Finding the strain along [0001] under uniaxial stress at which Cd5TeS4 (R3m) reaches a target mean nearest-neighbour distance

The mean nearest-neighbour distance of Cd5TeS4 (R3m) depends on the strain along [0001] under uniaxial stress. Using Stillinger-Weber in LAMMPS 22 Jul 2025, we search for the setting that brings it to 2.555 Å, within 0.002 Å. Only the settings -1.5, -0.75, 0, +0.75 and +1.5 % can be used in the calculations.

Starting at 0 %, the value comes out as 2.547 Å. It is known that stretching a crystal usually moves its atoms apart. With the present value too low, the search therefore continues with +1.5 %, and the result is 2.565 Å. The last two runs suggest, by a linear estimate, a setting of about +0.67 %. The closest one available is +0.75 %, and it yields 2.556 Å. With this value the target of 2.555 Å is met within the tolerance, and the search is finished.